### Screening of point defects in crystals that contain molybdenum by change in volume per atom

This section looks for a change in volume per atom of −2.46 %, to within 0.20 %, among 11 point defects in crystals that contain molybdenum. The change in volume per atom of each candidate is computed separately with rVV10 in the unnamed code. The table below lists the distance to the site's neighbours of each candidate from earlier calculations.

| candidate | crystal structure | defect | mean distance to neighbours (Å) |
|---|---|---|---|
| WMoTe4 | P-6m2 | S-doped, cell of 24 atoms | 2.45 |
| Mo2TeSeS2 | P3m1 | N-doped, cell of 36 atoms | 2.01 |
| MoO3 | Pnma | 25% Mn | 1.75 |
| W3MoTe4Se4 | Pm | As-doped, cell of 24 atoms | 2.66 |
| TaWMoS6 | P3m1 | Te-doped, cell of 36 atoms | 2.75 |
| MoTeSe | P-6m2 | Br-doped, cell of 24 atoms | 2.70 |
| Mo4Te5Se3 | Pm | Ta-doped, cell of 24 atoms | 2.84 |
| WMoTe3S | P3m1 | Sc-doped, cell of 24 atoms | 2.85 |
| Mo4Te4Se3S | P3m1 | Fe-doped, cell of 48 atoms | 2.67 |
| WMo3Te4Se4 | P3m1 | Sb-doped, cell of 36 atoms | 2.81 |
| Mo2Te3S | P3m1 | Bi-doped, cell of 24 atoms | 2.93 |

Earlier results for point defects in crystals that contain molybdenum show that those with a larger distance to the site's neighbours mostly have a larger change in volume per atom. This trend guides the choice of candidates.

The search begins with Fe-doped Mo4Te4Se3S. Its change in volume per atom is −0.33 %. This is too high, so a crystal with a smaller distance to the site's neighbours is next: N-doped Mo2TeSeS2, with a distance to the site's neighbours of 2.01 Å. It gives −1.05 %. This lies above the target. With its smaller distance to the site's neighbours of 1.75 Å, MoO3 with 25% Mn is calculated next and gives −2.55 %. This crystal satisfies the tolerance and is the one looked for, and the search concludes after three runs.